Here the target is a lattice parameter a of 5.011 Å for Zr3TiO8 (I4/mmm), within 0.002 Å, and the quantity we vary is the pressure. Calculations are done with PBE in the unnamed plane-wave code. Keep in mind that calculations are available only at 0, 2, 4 and 6 GPa, so the answer has to be one of these settings.

Starting at 2 GPa, we find 5.038 Å. So far the result is too high. Recall that pressure usually shortens the lattice parameters. Following that, we try 6 GPa next and obtain 5.012 Å. That is close enough to the target of 5.011 Å, and the search ends after two runs.